Using PBEsol in GPAW, we search for the biaxial strain in the (001) plane at which CsCdF3 (cubic perovskite) has a strain normal to the plane of −1.34 %, to within 0.10 %. Calculations are available only at -2, -1, +1 and +2 %.

The first run, at +1 %, gives −0.68 %.

It is known that a crystal that is stretched in a plane usually gets thinner across it. As the result was too high, the search moved to +2 % and obtained −1.30 %.

With this, the search for −1.34 % is complete after two runs.